Selecting from films that contain silicon by ionisation energy

The search covers 10 films that contain silicon, and ends when a candidate with an ionisation energy of 4.78 eV, within 0.10 eV, is found. Each HSE06@PBE calculation is done in GPAW. Before these calculations, the structures had been relaxed using r2SCAN. Earlier calculations give the following band gap for the candidates:

```
candidate       crystal structure              film  band gap (eV)
SiGe3(11-20)                  R3m   4.0 Å, H-capped          2.784
SiGe(110)             zinc blende  15.9 Å, H-capped          1.504
SiGe2(001)                   C2/c   6.5 Å, H-capped          1.821
MgSiN2(010)                Pna2_1            12.9 Å          4.324
Cs2SiF6(110)                Fm-3m            12.5 Å          8.471
Si3Sn(010)                   Fmm2  19.3 Å, H-capped          0.915
ZrSiGe2O8(100)               Cmmm             9.3 Å          2.733
MgSiO3(0001)                  R-3            13.7 Å          5.406
SiGe4(100)                   C2/m   5.7 Å, H-capped          2.470
SiGe5(100)                  I-4m2   4.0 Å, H-capped          2.729
```

In earlier results for films that contain silicon, those with a larger band gap have mostly had a higher ionisation energy. This trend, which holds for films that contain silicon, is used to guide the choice. The first candidate is Cs2SiF6(110), with an ionisation energy of 9.53 eV. The result exceeds the target, so a crystal with a smaller band gap is needed. SiGe2(001), with 1.821 eV, gives 5.02 eV. The last two results, joined by a straight line, reach the target at a band gap of approximately 1.467 eV. The next candidate is therefore SiGe(110) (1.504 eV), giving 4.77 eV. This crystal is therefore the one that was looked for, and no further candidates need checking.